# Screening crystals of three elements for a given minimum direct gap

Which of 12 crystals of three elements has a minimum direct gap of 2.772 eV, within 0.100 eV? The minimum direct gap is calculated with TPSS in VASP, one candidate at a time. The table below gives the known mean atomic mass of each candidate.

| candidate | structure | mean atomic mass (u) |
|---|---|---|
| Ca2NCl | R-3m | 32 |
| LiYO2 | I4_1/amd | 32 |
| AlGa2As3 | I-4m2 | 65 |
| LuYO3 | cubic perovskite | 62 |
| KHgF3 | cubic perovskite | 59 |
| MgHgS2 | P-4m2 | 72 |
| SnSiO4 | Pc | 35 |
| ScGa3O6 | Cm | 35 |
| Sr2ZnN2 | I4/mmm | 54 |
| YAlO3 | P6_3/mmc | 33 |
| Zn3Cd4S7 | Imm2 | 62 |
| Cs2PbO3 | Cmc2_1 | 87 |

Among crystals of three elements, earlier results link a higher mean atomic mass to a smaller minimum direct gap in most cases. This guides the search.

The first candidate is AlGa2As3. Its minimum direct gap comes out at 0.921 eV. This lies below the target. We therefore try SnSiO4, whose mean atomic mass is lower, at 35 u. Its result is 2.782 eV. The crystal matches the target within the tolerance. The search ends.